### The band gap across crystals that contain oxygen: finding a match

Which of 13 crystals that contain oxygen has a band gap of 6.17 eV, give or take 0.20 eV? To answer this, we calculate the band gap of one candidate after another, using HSE06 in the unnamed plane-wave code.

The table below lists the formation energy of every candidate, taken from earlier calculations.

| candidate | formation energy (eV/atom) |
|---|---|
| Ba2Al3FeO8 (P3) | −2.893 |
| PdRuO2 (R-3m) | −0.593 |
| Zr2N2O (I4/mmm) | −2.265 |
| HfCdO3 (R-3) | −2.591 |
| Sr2SnO4 (Cmce) | −2.434 |
| Ge2N2O (Cmc2_1) | −0.590 |
| YBi3Se2O4 (Amm2) | −1.494 |
| HfO2 (Pca2_1) | −3.614 |
| Zn2GaNO2 (Cmc2_1) | −1.199 |
| Y3GaO (Pm-3m) | −1.472 |
| BaSrZn2O4 (Amm2) | −2.108 |
| SrCaTiPtO6 (I-4) | −2.409 |
| SrPbO2 (P-3m1) | −1.693 |

Earlier results for crystals that contain oxygen show that those with a higher formation energy mostly have a smaller band gap, and we use this to guide the choice of candidates. As a first candidate we take PdRuO2, which gives 0.00 eV. That falls short of the target, so we move to Ba2Al3FeO8, which has a lower formation energy of −2.893 eV/atom. The calculation gives 4.80 eV. From the last two results, a linear estimate gives a formation energy of roughly −3.549 eV/atom. Among the candidates left, HfO2 is nearest with −3.614 eV/atom. The result is 6.08 eV. HfO2 meets the target of 6.17 eV with 6.08 eV, after three runs.